Tuning SiGe6Sn3 (R3m) to a target volume per atom by way of the biaxial strain in the (0001) plane

Target: a volume per atom of 26.587 Å³ for SiGe6Sn3 (R3m), within 0.030 Å³, to be reached by adjusting the biaxial strain in the (0001) plane. Runs use MACE-MPA-0 in MACE. Runs are possible only at -1, -0.5, 0, +0.5 and +1 %.

The first run, at 0 %, gives 26.401 Å³. Current result too low, and stretching a crystal usually gives it more volume, so the search moves to +0.5 %. Result: 26.568 Å³. Target reached within the tolerance after two runs, so no further runs are needed.